Searching films that contain strontium for a wanted minimum direct gap

We have 11 films that contain strontium. We want one with a minimum direct gap of 2.10 eV, give or take 0.10 eV. Each candidate is calculated in turn, using PBE in VASP.

The table below lists the mean nearest-neighbour distance for each candidate. These values come from earlier calculations.

\begin{tabular}{lrrr}
\hline
candidate & crystal structure & film & mean nearest-neighbour distance (Å) \\
\hline
Sr4Bi2O(100) & I4/mmm & 10.1 Å & 2.888 \\
Sr2ZnWO6(010) & P2\_1/c & 5.7 Å & 1.954 \\
SrAuBi(11-20) & P6\_3/mmc & 4.9 Å & 2.908 \\
SrCa2Br2F4(110) & – & 10 Å, Br at the surface & 2.518 \\
SrIn2SbP(11-20) & P6\_3mc & 8.8 Å & 2.732 \\
SrSnO3(100) & Pnma & 5.8 Å & 2.111 \\
Sr2TiSnO6(100) & P4/mbm & 5.7 Å & 2.031 \\
SrSnSe2(11-20) & R-3m & 4.4 Å & 2.791 \\
SrZn2As2(11-20) & P-3m1 & 6.4 Å & 2.622 \\
Sr2ZrHfO6(100) & I4/m & 5.8 Å & 2.098 \\
SrTiO3(100) & I4/mcm & 8.3 Å & 2.014 \\
\hline
\end{tabular}

Here a rule from films that contain strontium helps. As the mean nearest-neighbour distance goes up, the minimum direct gap mostly goes down in these crystals. We choose accordingly.

We start with SrTiO3(100). The result is 2.37 eV. Above the target, so the next candidate should have a larger mean nearest-neighbour distance. Sr2ZrHfO6(100), at 2.098 Å, gives 3.68 eV. This is a setback. Sr2ZrHfO6(100) took us away from the target, against the rule of thumb. The mean nearest-neighbour distance alone does not decide the result. We go on. Since the value exceeds the target, the next candidate should have a larger mean nearest-neighbour distance. This is SrCa2Br2F4(110), at 2.518 Å, which yields 4.29 eV. With SrCa2Br2F4(110), we got further from the target, not closer. The rule of thumb failed here. Other factors matter besides the mean nearest-neighbour distance. The search continues. Since the value exceeds the target, the next candidate should have a larger mean nearest-neighbour distance. This is SrAuBi(11-20), at 2.908 Å, which yields 0.80 eV. Fit a straight line to the last two points. The target falls at a mean nearest-neighbour distance of roughly 2.763 Å. We pick SrSnSe2(11-20) (2.791 Å), the nearest one left. We get 2.06 eV. So this is the crystal that matches the target of 2.10 eV. The search ends.